Here the search runs over 14 crystals that contain zinc. The aim is an effective electron mass of 0.46 mₑ, within 0.03 mₑ, and each candidate is calculated separately with LDA in VASP. For each candidate, the minimum direct gap is already known from previous calculations, and the table below gathers them.

| candidate | structure | minimum direct gap (eV) |
|---|---|---|
| ZnAlBiS4 | I-4 | 1.796 |
| MgZn3Cd2Se6 | P31m | 1.001 |
| Mg7ZnO8 | Cmmm | 4.309 |
| ZnHgF4 | Cmmm | 1.144 |
| ZnCu2SiS4 | I-42m | 1.329 |
| ZnGe2SnO7 | C2 | 2.186 |
| MgZn3PbS5 | R3m | 1.134 |
| ZnSnO2 | P4mm | 1.764 |
| Sc2TiZnO6 | R3 | 3.409 |
| Cs2ZnS2 | Ibam | 2.837 |
| Zn5HgTe6 | P3m1 | 0.489 |
| MgZn3CdS5 | R3m | 1.631 |
| Zn3BeCd4Se8 | Pm | 0.842 |
| MgZn3HgS5 | R3m | 0.941 |

Among crystals that contain zinc, a larger minimum direct gap has mostly gone together with a larger effective electron mass in earlier results, and the search makes use of this. The search starts with MgZn3CdS5. Its effective electron mass is 0.17 mₑ. To bring the value up, we move to a larger minimum direct gap and take ZnAlBiS4, at 1.796 eV. The calculation gives 0.96 mₑ. Since the value is too high, the next candidate is ZnSnO2, with a smaller minimum direct gap of 1.764 eV. Its result is 0.47 mₑ. Since the result is within the tolerance, the search has found its crystal.